Identifying one of the crystals of space group C2/m with a specified effective electron mass

Target for this search: an effective electron mass of 0.50 mₑ, within 0.04 mₑ, among 11 crystals of space group C2/m. The candidates are calculated one by one with PBEsol in VASP. Earlier calculations provide the minimum direct gap for every candidate, as given in the following table.

| candidate | minimum direct gap (eV) |
|---|---|
| GeSn3O8 | 0.877 |
| NaSc2AgO4 | 2.827 |
| CaZnO2 | 2.900 |
| La4GaAgO8 | 1.483 |
| LiLa4GaO8 | 2.640 |
| WPb2O5 | 3.079 |
| LaCO | 2.879 |
| Sn2SO5 | 2.733 |
| Zn4SiSnO8 | 1.353 |
| ScIn2BN4 | 0.393 |
| Zr2Al2O7 | 3.531 |

Previous results for crystals of space group C2/m point to a common tendency, namely that a larger minimum direct gap mostly accompanies a larger effective electron mass. This informs the choice. Starting with ScIn2BN4, the result was 0.13 mₑ. Too low. Following the rule of thumb, La4GaAgO8 was chosen next for its larger minimum direct gap of 1.483 eV, and it gave 0.52 mₑ. This identifies the crystal in question, and no further candidates were examined.